The aim is to find, among 8 crystals of space group P1 that contain hydrogen, one with a band gap of 3.46 eV, within 0.20 eV. Candidates are calculated one by one with PBEsol in VASP.

For guidance, the mean atomic mass of each candidate is given here.

| candidate | mean atomic mass (u) |
|---|---|
| MgBH5 | 6 |
| H21ClO10 | 7 |
| Be16H | 9 |
| MgH2 | 9 |
| CaSiH6 | 9 |
| NaGeH5 | 14 |
| K2AuH3 | 46 |
| H8C2O | 4 |

In earlier results for crystals of space group P1 that contain hydrogen, those with a higher mean atomic mass mostly have a smaller band gap. The choice of candidate follows this trend.

Candidate one is NaGeH5, at 2.99 eV.

Since the result lies below the target, Be16H comes next, with a lower mean atomic mass of 9 u. Its value is 0.00 eV.

The value of Be16H went the wrong way, so the mean atomic mass does not settle the result on its own. The search continues. A lower mean atomic mass should raise the result, so MgBH5 (6 u) follows and gives 3.53 eV.

This is the crystal the search was looking for.